Selection of a crystal with a prescribed mean nearest-neighbour distance from crystals of space group Pm that contain nitrogen

The question considered is which of 12 crystals of space group Pm that contain nitrogen reaches a mean nearest-neighbour distance of 1.88 Å, with a tolerance of 0.02 Å. The mean nearest-neighbour distance is computed candidate by candidate, with PBEsol in GPAW 26.7.0.

Listed below is the mean atomic mass of each candidate, which is known beforehand.

<table>
<tr><th>candidate</th><th>mean atomic mass (u)</th></tr>
<tr><td>Hf3Ge3N8</td><td>61.8</td></tr>
<tr><td>ZnAl2SiN4</td><td>25.4</td></tr>
<tr><td>Hf3Si2GeN8</td><td>55.5</td></tr>
<tr><td>HfVN2F2</td><td>49.2</td></tr>
<tr><td>RbYCdN2</td><td>63.0</td></tr>
<tr><td>HfSi5N8</td><td>30.8</td></tr>
<tr><td>Ge2SnN4</td><td>45.7</td></tr>
<tr><td>V3Al3N8</td><td>24.7</td></tr>
<tr><td>ZrHf2CN2</td><td>81.4</td></tr>
<tr><td>Si3Ge2SnN8</td><td>32.9</td></tr>
<tr><td>ZnAl2GeN4</td><td>31.0</td></tr>
<tr><td>HfSi2N4</td><td>41.5</td></tr>
</table>

Earlier results for crystals of space group Pm that contain nitrogen show that those with a higher mean atomic mass mostly have a larger mean nearest-neighbour distance. This guides the choice of the next candidate.

Calculated first, ZnAl2SiN4 has a mean nearest-neighbour distance of 1.82 Å. Too low, so the search moves to a higher mean atomic mass. ZnAl2GeN4, with 31.0 u, gives 1.88 Å. The search therefore ends with this crystal, having required two runs in total.